The aim is to find, among 11 sheets that contain gallium, a crystal whose electron affinity is 4.7 eV, to within 0.1 eV. Candidates are calculated one after the other using PBE in VASP.

Here are the candidates together with their mean nearest-neighbour distance, as found in earlier calculations.

```
candidate	mean nearest-neighbour distance (Å)
Ga6Te2Se3S	2.479
GaGeBiSe4	2.635
Ga2TeSe	2.537
CrGaBr6	2.524
GaN	1.854
Al4Ga2Se3S3	2.367
Ga3AlN4	1.828
Ga3SeS2	2.381
GaGeTe	2.546
Ga2NCl	2.004
GaIn3Se4	2.609
```

Among sheets that contain gallium, a larger mean nearest-neighbour distance has mostly gone with a larger electron affinity in earlier results. That is a useful guide for picking the next candidate.

The search starts with Ga2TeSe, which gives 3.9 eV. Since the result is below the target, a crystal with a larger mean nearest-neighbour distance comes next. GaGeBiSe4, at 2.635 Å, gives 4.7 eV. That is close enough to 4.7 eV, which makes this the crystal the search was after.